The question addressed here is at which biaxial strain in the (001) plane the volume per atom of SiO2 (C2) comes to 17.206 Å³ within 0.030 Å³. Calculations with Vashishta in LAMMPS 22 Jul 2025 provide the answer. Runs can be carried out at 0, +1, +2 and +3 %, and at no other setting.

Starting at +3 %, the calculation returns 17.431 Å³.

Physical reasoning fixes the next step. The present value is too high, and stretching a crystal usually gives it more volume, so the search continues with +2 %, giving 17.216 Å³.

This is within the tolerance, and the search ends after two runs.